Target: a Debye temperature of 676 K, within 10 K. Candidates: 15 crystals that contain aluminium. Each is calculated with WC in GPAW 26.7.0, one at a time.

The following table gives the volume per atom of every candidate. The values come from earlier calculations.

```
candidate    structure  volume per atom (Å³)
AlP        zinc blende                  20.5
Al4As3P           Amm2                  22.3
Al3As2P           P3m1                  22.1
Al3P2N            P3m1                  16.9
GaAlSb2          P-4m2                  28.8
Al2SbAs          P-4m2                  25.9
Al3AsP2          I-4m2                  21.3
LaAlGa           P-6m2                  24.0
AlGaB2As4        P-42m                  18.0
AlP          rock salt                  16.0
AlP           wurtzite                  20.5
Al2TeSeS            Cc                  26.3
AlB2AsP2         I-4m2                  15.0
AlGaTeSeS           Cc                  26.6
AlAs          wurtzite                  22.9
```

Among crystals that contain aluminium, earlier results link a larger volume per atom to a lower Debye temperature in most cases. We use this to choose.

The search begins with Al2SbAs. The calculated Debye temperature is 323 K.

Too low. Next is AlB2AsP2, whose volume per atom is smaller at 15.0 Å³. The result is 678 K.

This crystal matches the target. No further candidates are needed.